### CsMnI3 (P6_3/mmc): the biaxial strain in the (0001) plane needed for a target mean nearest-neighbour distance

At which biaxial strain in the (0001) plane does the mean nearest-neighbour distance of CsMnI3 (P6_3/mmc) reach 3.128 Å, within 0.002 Å? r2SCAN calculations in VASP answer this. The accessible settings are limited to -3.6, -2.4, -1.2 and 0 %.

Starting at 0 %, the value is 3.155 Å.

It is known that stretching a crystal usually moves its atoms apart. The value so far is too high, so the search continues with -2.4 %, which yields 3.127 Å. This matches the target within the tolerance. The search ends here, after two runs.